At which strain along [0001] under uniaxial stress does ZnHgTeSe (R3m) attain a density of 6.739 g/cm³ within 0.004 g/cm³? I address this question with PW91 in SIESTA. Only the settings -3, -2, -1 and 0 % could be computed, so the answer has to be chosen from among them.

My first run, at 0 %, gives 6.681 g/cm³. At this point my result was too low. It is known that stretching a crystal usually lowers its density, so the next setting I chose was -1 %, and it yielded 6.710 g/cm³. From a linear estimate based on the last two runs, I expect the target near -2.0 %. I run the closest available setting, -2 %, and obtain 6.739 g/cm³. The result agrees with 6.739 g/cm³ within the tolerance, which concluded the search. In total I made three runs.